# A crystal of the required density among crystals of space group C2/m

We searched among 12 crystals of space group C2/m for one with a density of 2.63 g/cm³, within 0.20 g/cm³, calculating the density of one candidate at a time with SevenNet-0+D3(BJ) in SevenNet. The table below listed the candidates with their mean atomic mass, which was known before the search began.

```
candidate  mean atomic mass (u)
Sr2TaGaO6                  52.2
Mg2ZnCl6                   36.3
Sb4Te3S3                   96.6
Rb2K3Cl5                   46.5
ScGaO3                     32.5
YIn2Cu3O6                  50.4
HfNbO4                     55.9
ScInO3                     41.6
Li2AgF3                    29.8
ZrHf3Se8                  104.9
ScAlO3                     24.0
HfSiSn2O8                  47.7
```

Among crystals of space group C2/m, earlier results showed that the density was mostly higher where the mean atomic mass was higher. The search followed this trend. For the first candidate, ZrHf3Se8, the calculation gave 7.21 g/cm³. Since the last result was too high, a candidate with a lower mean atomic mass was taken. For Mg2ZnCl6 (36.3 u), 2.73 g/cm³ was obtained. The result was within the tolerance of the target, which identified this crystal as the one sought.